The aim is the biaxial strain in the (001) plane giving MgTiO3 (C2/m) a minimum direct gap of 2.83 eV, within 0.01 eV, found by PBE calculations in CP2K 2026.2. Structural relaxation preceded the calculations and was done with r2SCAN. The runs are restricted to 0, +1, +2 and +3 %.

The first run, at +3 %, gives 2.89 eV. The next run uses +2 % and gives 2.85 eV. It lies on the only remaining side, because the first run, at an extreme setting, was too high. The last step went the right way but not far enough, so +1 % is next, giving 2.83 eV. This meets the target within the tolerance and concludes the search.

A complete list of the runs, in the order made, follows.

```
strain (%)  minimum direct gap (eV)
3                              2.89
2                              2.85
1                              2.83
```